Question: at which biaxial strain in the (010) plane does the volume per atom of BiSbTe2Se (P2_1/m) reach 31.42 Å³, within 0.04 Å³? Calculations with SevenNet-0+D3(BJ) in SevenNet 0.13.0 answer it. The only available settings are 0, +0.8, +1.6 and +2.4 %.

A first run at 0 % yields 30.87 Å³. Stretching a crystal usually gives it more volume. With the current value too low, the next setting is +1.6 %, which yields 31.39 Å³. This meets the target of 31.42 Å³ within tolerance, and no further runs are needed.